**Crystals of space group I-43m screened by mean nearest-neighbour distance**

The question was which of 12 crystals of space group I-43m had a mean nearest-neighbour distance of 2.0460 Å, within 0.0300 Å. It was answered by PBE calculations in VASP, one candidate after another.

The table below gives the known mean atomic mass of each candidate.

| candidate | mean atomic mass (u) |
|---|---|
| TaTl3Se4 | 138.7 |
| Na3CoO3 | 25.1 |
| Tl3AsSe4 | 125.5 |
| Ca4Al6O13 | 23.1 |
| VTl3Se4 | 122.5 |
| Na3SbSe4 | 63.3 |
| Na3SbO3 | 34.1 |
| NbTl3Se4 | 127.7 |
| Na3PSe4 | 52.0 |
| In | 114.8 |
| Al6Cd4SO12 | 36.3 |
| Na3SbS4 | 39.9 |

Among crystals of space group I-43m, a higher mean atomic mass mostly went with a larger mean nearest-neighbour distance in earlier results, and the search made use of this.

The search began with Na3SbS4, whose mean nearest-neighbour distance came out as 2.5934 Å. The value exceeded the target, so the search moved to a lower mean atomic mass, taking Ca4Al6O13 (23.1 u). It gave 1.8848 Å. A linear estimate from the last two results placed the target near a mean atomic mass of 26.9 u. The closest remaining candidate was Na3CoO3, at 25.1 u, which gave 2.0337 Å. This crystal met the target of 2.0460 Å and was therefore the one sought.